Selecting from crystals of three elements by their maximum zone-centre phonon frequencies without LO shift

The task is to find, among 10 crystals of three elements, one whose maximum zone-centre phonon frequency without LO shift is 638 cm⁻¹ within 8 cm⁻¹. Candidates are calculated one by one with SevenNet-l3i5, using SevenNet 0.13.0.

As a guide, the known mean atomic mass of each candidate is collected in the table that follows.

| candidate | mean atomic mass (u) |
|---|---|
| Mo2SiC (P-6m2) | 58.0 |
| Co3PtSi8 (Cmmm) | 49.7 |
| VCo3Si4 (R3) | 42.5 |
| Co4SiGe3 (Cm) | 60.2 |
| AlGa6Sb7 (R3) | 92.7 |
| YAlO3 (R3) | 32.8 |
| Cd2HgO3 (Cm) | 78.9 |
| BaRuBi2 (I4/mmm) | 164.1 |
| Fe3Se2S (P-3m1) | 59.6 |
| Al5Sb4As (R3m) | 69.7 |

Previous results for crystals of three elements indicate that a higher mean atomic mass mostly comes with a lower maximum zone-centre phonon frequency without LO shift. Candidates are chosen with this in mind.

1. Calculated first, Mo2SiC has a maximum zone-centre phonon frequency without LO shift of 463 cm⁻¹.
2. Being too low, the value points to a lower mean atomic mass. Accordingly, YAlO3 (32.8 u) is calculated next, giving 641 cm⁻¹.

The crystal sought is therefore this one, found within the tolerance of the target after two runs.